I looked for the share of Se replaced by S that gives CaSn3Se4 (Pm-3m) a mean nearest-neighbour distance of 2.9727 Å, allowing 0.0050 Å either way. The calculations use PBEsol in VASP 6.6.1. The available runs cover 0, 25, 50, 75 and 100 % and nothing in between.

At 100 % the result is 2.8622 Å. My first run used a setting at one end of the available range, and the value came out too low. That left only the settings on one side. I ran 50 % next, and it gave 2.9179 Å.

A straight line through the last two runs reaches the target at about 1 %. The nearest setting available is 0 %, which gives 2.9707 Å. This result meets the target within the tolerance, and three runs were enough.